## Finding a crystal with a given density of states near the Fermi level among films that contain vanadium

The question is which of 12 films that contain vanadium reaches a density of states near the Fermi level of 1.211 states/eV per atom, to within 0.030 states/eV per atom. Each candidate is calculated separately with PBEsol, using the unnamed plane-wave code. The table below lists the mean nearest-neighbour distance for each candidate. These values come from earlier calculations.

| candidate | crystal structure | film | mean nearest-neighbour distance (Å) |
|---|---|---|---|
| Ta6V7(10-11) | R-3m | 8.5 Å | 2.56 |
| HfVN2(11-20) | P-6m2 | 5.3 Å | 1.99 |
| V2Mn5Fe3B10(100) | – | 7 Å, V at the surface | 1.93 |
| Ti2VSi2Ge(010) | – | 9 Å, V at the surface | 2.53 |
| Sr2VO4(001) | I4/mmm | 12.6 Å | 2.10 |
| VRh8(110) | I4/mmm | 11.3 Å | 2.59 |
| VMoC(100) | I-4m2 | 6.2 Å | 2.01 |
| TiVSi2Ge2(110) | F222 | 10.3 Å | 2.50 |
| VRu(110) | CsCl type | 4.2 Å | 2.47 |
| VNi2Si3(111) | – | 12 Å, V at the surface | 2.30 |
| Nb5V2(100) | C2/m | 9.3 Å | 2.54 |
| ZrVC2(10-10) | R-3m | 4.5 Å | 2.01 |

Earlier results for films that contain vanadium show that those with a larger mean nearest-neighbour distance mostly have a higher density of states near the Fermi level. This rule guides the choice of the next candidate.

The first calculation is for Sr2VO4(001) and gives 0.356 states/eV per atom.

This is too low, so the next candidate should have a larger mean nearest-neighbour distance. We take VRh8(110), whose mean nearest-neighbour distance is 2.59 Å. It gives 1.336 states/eV per atom.

Linear estimate: a mean nearest-neighbour distance of about 2.53 Å. Nearest candidate left: Ti2VSi2Ge(010), with 2.53 Å. Result: 0.779 states/eV per atom.

Linear estimate from the last two results: mean nearest-neighbour distance about 2.58 Å. The nearest remaining candidate, Ta6V7(10-11) at 2.56 Å, gives 1.277 states/eV per atom.

The result is above the target. The next choice is a crystal with a smaller mean nearest-neighbour distance: Nb5V2(100), at 2.54 Å. It gives 1.200 states/eV per atom.

The value is within the tolerance. This crystal is therefore the one sought, and the search ends after five runs.